The question is at which pressure the lattice parameter a of CaSc2NbO6 (R32) reaches 5.615 Å, within 0.004 Å, and PET-OMat-S calculations in UPET are used to find it. Keep in mind that the available settings are limited to 0, 3, 6 and 9 GPa.

At 0 GPa, the first result is 5.641 Å. Because pressure usually shortens the lattice parameters, a result that is too high points toward 6 GPa. Running that setting gives 5.589 Å. Drawing a straight line through the two most recent points puts the target near 3.0 GPa, so the next run is at 3 GPa, the closest setting available, and it yields 5.613 Å. The run at 3 GPa gives 5.613 Å, which satisfies the target, and the search ends after three runs.